Looking through crystals that contain nitrogen for the right elastic constant C33

We have 12 crystals that contain nitrogen and want one whose elastic constant C33 is 473 GPa, give or take 20 GPa. The elastic constant C33 is calculated with PET-OMAD-S in UPET 0.3.1, one candidate at a time. From previous calculations we know the formation energy for every candidate. Here they are:

```
candidate   structure  formation energy (eV/atom)
TaVN2           P-6m2                     −1.3273
TlCN2        P6_3/mmc                      0.3594
InBN2           P-4m2                     −0.0993
Al3In3P2N4       P3m1                     −0.3589
B5As2P2N          R3m                     −0.1168
Pt2NCl          P-4m2                      0.3141
TaWN             P3m1                     −0.5286
Ga3BiN2         I-4m2                     −0.1580
YAl2GaN4       I4/mmm                     −0.9398
MgTiIn2N4       P-6m2                     −0.4942
TiMo2N         P4/nmm                     −0.8969
TaW4CN4         P-6m2                     −0.5277
```

Among crystals that contain nitrogen, a higher formation energy has mostly gone with a lower elastic constant C33 in earlier results, so that is our guide here.

1. Starting with TlCN2, we get an elastic constant C33 of 104 GPa.
2. That is too low, so we moved to a crystal with a lower formation energy: TaWN, at −0.5286 eV/atom. It gives 439 GPa.
3. Since we fell short, the next candidate is TiMo2N, whose formation energy is lower at −0.8969 eV/atom. It comes out at 474 GPa.

So this is the crystal we were looking for, and the search ends after three runs.